A crystal with a specified density from among crystals of space group Fm-3m

Among 10 crystals of space group Fm-3m, we searched for one with a density of 3.98 g/cm³, within 0.20 g/cm³, calculating one candidate at a time with VASP 6.6.1 at the BEEF-vdW level.

The mean atomic mass of each candidate, which was already known, is listed in the following table.

| candidate | mean atomic mass (u) |
|---|---|
| Ca2ScTaO6 | 40 |
| Pd3Sn | 109 |
| ScTaSn2O6 | 56 |
| Ca6SiGeO2 | 37 |
| NbAlPb2O6 | 63 |
| Ca2NbAlO6 | 30 |
| Mg2NbAlO6 | 26 |
| K2TaNbO6 | 45 |
| Sr2NbAlO6 | 39 |
| ScTaPb2O6 | 74 |

Since earlier results for crystals of space group Fm-3m show that a higher mean atomic mass mostly goes with a higher density, the candidates are chosen with this in mind. Calculated first, K2TaNbO6 has a density of 5.65 g/cm³. As the result is too high, Ca2NbAlO6 was taken next because of its lower mean atomic mass, 30 u, and it gives 4.22 g/cm³. On a linear estimate, the target should be met at a mean atomic mass near 27 u. Mg2NbAlO6, with a mean atomic mass of 26 u, is the nearest of the remaining crystals and gives 3.96 g/cm³. The search therefore ends with this crystal, which is the one that was sought.